We search 12 crystals of space group C2/m for a formation energy of -1.8736 eV/atom within 0.0700 eV/atom. The formation energy of each candidate is calculated separately with PET-OMAD-S in UPET 0.3.1.

The mean atomic mass is available for all candidates and appears in the following table.

\begin{tabular}{lr}
\hline
candidate & mean atomic mass (u) \\
\hline
Zr4CN3 & 52.37 \\
W6Mo & 171.28 \\
WSnTeSe3 & 111.18 \\
KCu3S2 & 48.98 \\
HfTaN2 & 96.86 \\
Sc5PN4 & 31.18 \\
ZrHfTi2S8 & 51.83 \\
Sc2AlIn3N6 & 45.45 \\
HfTaC2 & 95.87 \\
ZrTi6N7 & 34.03 \\
Sc2InN3 & 41.13 \\
Sb2PS2 & 67.72 \\
\hline
\end{tabular}

The choice of candidates is guided by earlier results for crystals of space group C2/m. In these, the formation energy is mostly higher when the mean atomic mass is higher. The search starts with Zr4CN3, which gives -1.7533 eV/atom. The value lies above the target. The next choice is Sc2AlIn3N6, with a lower mean atomic mass of 45.45 u. It gives -0.7590 eV/atom. Sc2AlIn3N6 does not follow the rule of thumb, as its result moved away from the target. Other factors besides the mean atomic mass play a role. Since the value is too high, Sc5PN4 is taken next for its lower mean atomic mass of 31.18 u. The result is -1.8454 eV/atom. The crystal therefore meets the target. No further candidates were examined.